A survey of crystals of three elements for a chosen effective electron mass

We search among 12 crystals of three elements for one whose effective electron mass equals 0.328 mₑ to within 0.020 mₑ. Each candidate is calculated in turn, using r2SCAN in the unnamed plane-wave code.

The table below lists, for each candidate, the band gap obtained in earlier calculations.

```
candidate     structure  band gap (eV)
AlIn4Sb5            R3m          0.321
KMgBi            P4/nmm          0.967
Si2CO6             C222          6.684
SrTiO3         P6_3/mmc          2.243
Ca3Mg3N4           P2/m          0.756
LaTaO4             Pbca          3.229
BaSnS3         P6_3/mmc          0.836
CsNaSe     half-Heusler          1.968
CaMg3Se4             Cm          3.193
Cu4SO             P-43m          1.463
ZnSiP2            P-4m2          0.991
Si3SnO8            Pmm2          4.341
```

Among crystals of three elements, a larger band gap has mostly gone together with a larger effective electron mass in earlier results, and the search uses this to decide which candidate to try. The first candidate is Cu4SO, and its effective electron mass comes out as 0.208 mₑ. Since the value lies below the target, we turn to a crystal with a larger band gap, namely SrTiO3 with 2.243 eV, and obtain 0.693 mₑ. If the last two results are joined by a straight line, the target falls at a band gap of about 1.656 eV. The nearest candidate still available is CsNaSe, at 1.968 eV, with a result of 0.321 mₑ. Because this result meets the target of 0.328 mₑ within the tolerance, this crystal is the one the search was after.